# Matching a required net spin moment per atom across crystals of space group Cmmm

Using PBEsol in GPAW, we calculated the net spin moment per atom for one candidate at a time in order to find which of 15 crystals of space group Cmmm reaches 0.483 μB within 0.080 μB. The crystal structures used in these calculations had previously been relaxed with PBE. Earlier calculations provide the density of states near the Fermi level of each candidate. These are collected in the following table.

| candidate | DOS within 0.2 eV of the Fermi level (states/eV per atom) |
|---|---|
| MnFe6Pt | 1.048 |
| VCrO4 | 0.364 |
| CoNiPt2 | 1.309 |
| Fe2CoNi | 0.929 |
| Mn2AlB2 | 0.553 |
| TaVO4 | 0.545 |
| Fe5Pt2Os | 1.220 |
| Mn2AlGa2 | 0.623 |
| Fe3Co | 0.846 |
| TiRuO4 | 0.577 |
| VWO4 | 0.497 |
| CoNiPd2 | 1.455 |
| CoAg | 1.150 |
| TiVO4 | 0.484 |
| Mn2Ni2N | 0.756 |

Among crystals of space group Cmmm, earlier results show that a higher density of states near the Fermi level generally goes with a larger net spin moment per atom. This trend guided the choice of candidates.

CoNiPt2 was calculated first, with a net spin moment per atom of 0.855 μB. To lower the value, a candidate with a lower density of states near the Fermi level was selected. CoAg, with 1.150 states/eV per atom, gave 0.892 μB. Against expectation, CoAg took the value further from the target. The density of states near the Fermi level therefore does not determine the outcome on its own, and the search proceeded. Since the value was too high, Fe2CoNi was calculated next, its density of states near the Fermi level of 0.929 states/eV per atom being lower. The result was 1.837 μB. The calculation for Fe2CoNi moved the result in the wrong direction, showing that other factors besides the density of states near the Fermi level play a part. The search went on. Since the value was too high, VCrO4 was calculated next, its density of states near the Fermi level of 0.364 states/eV per atom being lower. The result was 0.500 μB. This crystal thus satisfies the target of 0.483 μB and concludes the search.